The biaxial strain in the (001) plane at which Ni4Si3Ge (Pm) attains a prescribed volume per atom

The question is at which biaxial strain in the (001) plane the volume per atom of Ni4Si3Ge (Pm) reaches 12.71 Å³, within 0.02 Å³. It is answered by calculations with PET-OMat-S in UPET. At settings other than 0, +1, +2 and +3 %, no runs could be done.

The search begins at +3 %, where the result is 12.80 Å³. It is known that stretching a crystal usually gives it more volume. With the current value too high, the search therefore moves to +1 %, where the result is 12.60 Å³. By a linear estimate based on the last two runs, the target lies at about +2.1 %. The next run is therefore at +2 %, with the result 12.70 Å³. With this value the tolerance is met, and the search is complete.

The runs are summarized below in the order in which they were performed.

```
strain (%),volume per atom (Å³)
3,12.80
1,12.60
2,12.70
```